Log: screening crystals that contain selenium by effective hole mass

I am searching 12 crystals that contain selenium for an effective hole mass of 0.395 mₑ, within 0.050 mₑ, calculating one candidate at a time with rVV10 in the unnamed plane-wave code. I collected the band gap of the candidates from earlier calculations:

| candidate | structure | band gap (eV) |
|---|---|---|
| Ge4Sn2Pb2SeS7 | Cm | 0.966 |
| Ge2SeS | P2_1/c | 1.081 |
| Ge6Sn2TeSe6S | Cm | 0.706 |
| Ga4Te2SeS | Cm | 0.336 |
| Pt4SeS3O4 | P3m1 | 0.488 |
| Ge4TeSe2S | Cm | 0.876 |
| Th2Se3S3 | Pm | 1.347 |
| H27SeC17 | P-1 | 2.410 |
| Ge4SnTe4Se | R3m | 0.609 |
| AsSe2 | C2 | 0.756 |
| H4SeC7 | Pbca | 2.392 |
| W2Mo2TeSe7 | Cm | 0.808 |

Among crystals that contain selenium, a larger band gap has mostly gone with a larger effective hole mass in earlier results, so I let that guide the choice.

For Ge4Sn2Pb2SeS7, the first candidate, the result is 0.690 mₑ. The result is above the target, so I picked Ge6Sn2TeSe6S, with a smaller band gap of 0.706 eV. Result: 0.424 mₑ. This is within tolerance, so the search ends here after two runs.